## Searching among crystals that contain cadmium for a given Young's modulus

The search concerns 14 crystals that contain cadmium, and the goal is a Young's modulus of 78 GPa, within 5 GPa. With MACE-MPA-0 in MACE 0.3.16, the candidates are calculated one at a time.

The table that follows lists the volume per atom of each candidate, taken from earlier calculations.

| candidate | structure | volume per atom (Å³) |
|---|---|---|
| Mg2Zn3CdS6 | P31m | 22.16 |
| Ca2CdC3N6 | C2/m | 14.56 |
| LiGa2Cd | P2/m | 18.50 |
| CdHg2Se2S | Imm2 | 29.43 |
| Ca3CdC4O12 | P-1 | 12.75 |
| Mg3CdTe3S | Pmm2 | 32.04 |
| Zn2CdO3 | P3m1 | 13.83 |
| ZnCdC2O6 | R32 | 10.90 |
| Zn2CdTe2S | Cm | 28.28 |
| Cd2TeSe | R3m | 33.40 |
| HfAl2CdO6 | P-3m1 | 11.42 |
| MnCdS2 | R-3m | 19.41 |
| CdNiO2 | R-3m | 11.43 |
| Cd2MoSiO7 | Cm | 14.38 |

For crystals that contain cadmium, earlier results link a larger volume per atom to a lower Young's modulus in most cases. The choice of the next candidate follows this rule.

We begin with Mg3CdTe3S, which gives 38 GPa. With the last value too low, Zn2CdTe2S is taken next, as its volume per atom (28.28 Å³) is smaller. The calculation yields 51 GPa. According to a straight line through the two most recent results, the target corresponds to a volume per atom of about 20.47 Å³. Of the crystals not yet calculated, MnCdS2, with 19.41 Å³, lies nearest, and it gives 70 GPa. Fitting a straight line to the last two results gives about 15.68 Å³ as the volume per atom for the target. With 14.56 Å³, Ca2CdC3N6 is the nearest candidate left, and it comes out at 63 GPa. Against expectation, the calculation for Ca2CdC3N6 leads away from the target. Since the volume per atom does not account for everything, more candidates have to be tried. With the last value too low, Ca3CdC4O12 is taken next, as its volume per atom (12.75 Å³) is smaller. The calculation yields 79 GPa. Here the target of 78 GPa is met, and the crystal in question has been found after five runs.